Using Quantum ESPRESSO at the LDA level, I search for the pressure that brings the lattice parameter a of TiH (P4_2/mmc) to 2.86 Å, with a tolerance of 0.01 Å. For this question I was limited to 0, 2.5, 5, 7.5 and 10 GPa.

My first run, at 10 GPa, gives 2.81 Å.

At this point my result was too low. It is known that pressure usually shortens the lattice parameters, so the next setting I chose was 5 GPa, and it yielded 2.84 Å.

A linear estimate from the last two points gives about 1.7 GPa. I therefore run at 2.5 GPa, the nearest available setting, and get 2.86 Å.

This is close enough to 2.86 Å to meet the tolerance, and I stopped there.